Out of 15 sheets that contain niobium, we want the one with a work function of 5.35 eV, within 0.05 eV. Calculations use PBE in CP2K and treat one candidate at a time. From earlier calculations we have the following values of mean nearest-neighbour distance for the candidates.

```
candidate   mean nearest-neighbour distance (Å)
NbW3Se8                                   2.558
HfNbS4                                    2.515
NbSbSe4                                   2.648
Hf3NbSe8                                  2.659
NbWSe4                                    2.562
NbNiSe4                                   2.529
NbMoO4                                    2.053
Nb3SnSe2S6                                2.521
TaNbSe2O2                                 2.260
Nb2PdSe2S4                                2.454
NbSbS4                                    2.509
Nb2PdS6                                   2.424
NbW3S8                                    2.421
Hf2TaNbSe8                                2.634
NbW2S6                                    2.423
```

In earlier work on sheets that contain niobium, crystals with a larger mean nearest-neighbour distance mostly had a smaller work function. We rely on this trend, within sheets that contain niobium, to pick the next candidate.

The first candidate is NbMoO4, and its work function comes out as 7.78 eV.

The value exceeds the target, so Hf2TaNbSe8, with a larger mean nearest-neighbour distance of 2.634 Å, comes next and gives 5.04 eV.

From the last two results, a linear estimate gives a mean nearest-neighbour distance of about 2.568 Å. Among the crystals not yet calculated, NbWSe4 is closest with 2.562 Å. Its result is 5.33 eV.

That makes it the crystal we set out to find.